Matching a desired density of states near the Fermi level across crystals of space group I4/m

The question here is which of 10 crystals of space group I4/m has a density of states near the Fermi level of 0.48 states/eV per atom, within 0.02 states/eV per atom, with the density of states near the Fermi level calculated for one candidate at a time at the PBE level in VASP. Structural relaxation preceded the calculations and was performed with PBEsol. The mean atomic mass of every candidate is already known and is listed in the following table.

| candidate | mean atomic mass (u) |
|---|---|
| Sr2RuSnO6 | 49.1 |
| Ni4Mo | 66.1 |
| CuWPb2S6 | 85.4 |
| CuWPb2Se6 | 113.6 |
| Al4Cu | 34.3 |
| Sr2TiMoO6 | 41.5 |
| Al4Pt | 60.6 |
| Sr2HfRuO6 | 55.1 |
| Sr2NbSnO6 | 48.3 |
| ZrTi4N5 | 35.3 |

Since earlier results for crystals of space group I4/m show that those with a higher mean atomic mass mostly have a higher density of states near the Fermi level, the mean atomic mass of each candidate offered a guide to where its density of states near the Fermi level would lie.

The search starts with Al4Cu, for which the calculation gives 0.36 states/eV per atom. Because the last value is too low, Sr2NbSnO6 is chosen next for its higher mean atomic mass of 48.3 u, yielding 0.18 states/eV per atom. That Sr2NbSnO6 moves the result away from the target shows the limits of the rule of thumb, since the mean atomic mass is not all that counts. Because the last value is too low, CuWPb2S6 is chosen next for its higher mean atomic mass of 85.4 u, yielding 0.57 states/eV per atom. As the result exceeds the target, the search turns to a crystal with a lower mean atomic mass, namely Ni4Mo (66.1 u), and obtains 1.02 states/eV per atom. Against expectation, Ni4Mo takes the search further from the target, showing that the mean atomic mass does not account for everything. Because the last value is too high, Sr2RuSnO6 is chosen next for its lower mean atomic mass of 49.1 u, yielding 0.49 states/eV per atom. This value matches the target of 0.48 states/eV per atom within the tolerance, so this crystal is the one sought.